To find which of 11 crystals that contain vanadium reaches a formation energy of -1.073 eV/atom (within 0.070 eV/atom), candidates were run one by one with r2SCAN in GPAW. The mean atomic mass of every candidate is already known and is listed below.

| candidate | mean atomic mass (u) |
|---|---|
| V2IrRuO6 (R3) | 49.12 |
| Ta4VC5 (C2/m) | 83.48 |
| Ta4V6SiGe (P-3m1) | 94.18 |
| ZrV3CN3 (Amm2) | 37.26 |
| ZrV5CN5 (P3m1) | 35.66 |
| VGe2B (P3m1) | 51.75 |
| ZrVC2 (P4/mmm) | 41.55 |
| Ta6VSiC4 (P-6m2) | 101.06 |
| Ta3V (Cmmm) | 148.45 |
| NbV3Rh12 (Im-3m) | 92.54 |
| VO2 (P2_1/c) | 27.65 |

Earlier results for crystals that contain vanadium show that those with a higher mean atomic mass mostly have a higher formation energy. This guides the choice of candidates.

Starting with Ta6VSiC4 gives a formation energy of -0.540 eV/atom. Too high. Moving to a lower mean atomic mass, the next candidate is Ta4VC5 (83.48 u), which gives -0.690 eV/atom. The next choice follows a straight line through the last two results, which reaches the target at a mean atomic mass near 38.59 u. Nearest remaining is ZrV3CN3 (37.26 u), with -1.116 eV/atom. Since this crystal fits, the search stops after three runs.